**AlSb (R-3m): pressure required for a given maximum zone-centre phonon frequency without LO shift**

Task: find the pressure at which the maximum zone-centre phonon frequency without LO shift of AlSb (R-3m) reaches 191 cm⁻¹, within 3 cm⁻¹. Calculations use PBEsol in VASP 6.6.1. No settings other than 0, 2, 4 and 8 GPa can be run.

Run 1 at 8 GPa: 245 cm⁻¹. Setting 2 GPa was chosen next. The first run, at the end of the available range, had given a value above the target, which leaves only settings on one side. The run with 2 GPa gives 205 cm⁻¹. By a linear estimate the target lies at about −0.1 GPa. The nearest setting, 0 GPa, is run next and gives 189 cm⁻¹. The search ends here, since the result is close enough to the target. Total: three runs.